**Selecting from crystals that contain chlorine by formation energy**

Goal: among 13 crystals that contain chlorine, find one with a formation energy of -1.0682 eV/atom within 0.0600 eV/atom. Each candidate is calculated in turn with PET-OMAD-S using UPET 0.3.1. The mean nearest-neighbour distance of each candidate is known from earlier calculations, as listed below.

| candidate | structure | mean nearest-neighbour distance (Å) |
|---|---|---|
| Al2PCl | R-3m | 2.5843 |
| Cs3Sb2Cl9 | P321 | 2.8247 |
| KTlCl2 | P-3m1 | 3.1291 |
| SrPbCl4 | R-3m | 2.9901 |
| SrTaP2Cl | Ima2 | 2.4985 |
| Cu2HgCl4 | I-42m | 2.3166 |
| Rb3AgCl4 | Pm-3m | 3.1381 |
| K2HCl | R-3m | 2.9426 |
| BaHCl | P6_3/mmc | 2.7734 |
| Ag6ICl5 | Cmmm | 2.6823 |
| Cs2InAuCl6 | P4/mmm | 2.7359 |
| Cs2Sn2BrCl5 | Cmmm | 2.9632 |
| Cs3KCl4 | Pm-3m | 3.3904 |

The choice is guided by earlier results for crystals that contain chlorine: where the mean nearest-neighbour distance is larger, the formation energy is mostly lower.

Starting with Cs3KCl4 gives -1.9808 eV/atom. Since the result falls short of the target, K2HCl follows, with a smaller mean nearest-neighbour distance of 2.9426 Å, and yields -1.0946 eV/atom. K2HCl meets the target of -1.0682 eV/atom with -1.0946 eV/atom, after two runs.